Candidates for a given density among crystals of space group I4/mmm

The question addressed is which of 9 crystals of space group I4/mmm has a density of 3.1 g/cm³, within 0.3 g/cm³. The density is calculated one candidate at a time with PBE in VASP.

Known values of the mean atomic mass are available for every candidate, as listed here.

```
candidate,mean atomic mass (u)
Pd2Si,80.3
Zr2Pb3O7,76.3
CaRu2Ge2,77.5
Ta3NbRu4,130.0
ZnIr2C2,94.8
MgFe2B2,31.5
HgBi3,206.9
C,12.0
NbW4C5,88.8
```

Among crystals of space group I4/mmm, a higher mean atomic mass has mostly been found together with a higher density in earlier results. The choice of the next candidate is guided by this.

A first calculation was made for Pd2Si, giving 8.5 g/cm³. Since the result was too high, C was chosen next for its lower mean atomic mass of 12.0 u. A value of 3.3 g/cm³ was obtained. The result matches the target, 3.1 g/cm³, and this crystal is accepted. The search is completed after two runs.